At which biaxial strain in the (001) plane does ZrTiGe2 (Pmma) attain a mean nearest-neighbour distance of 2.683 Å, within a tolerance of 0.005 Å? Calculations with PBEsol in VASP 6.6.1 are used to answer this. Runs can be carried out at -2, -1, 0, +1 and +2 % only.

The first run, at 0 %, gives 2.695 Å. The present value is too high. As stretching a crystal usually moves its atoms apart, the appropriate next setting is −2 %. The calculation at this setting gives 2.643 Å.

As the values at −2 % and 0 % lie on either side of the target, −1 % is taken as the next setting, with the result 2.669 Å. The workflow reports no setting within the tolerance. The target of 2.683 Å falls between the results for the adjacent settings −1 % and 0 %. The smaller deviation occurs at 0 %, which gives 2.695 Å, and a straight-line interpolation between the two results reaches the target at about −0.5 %.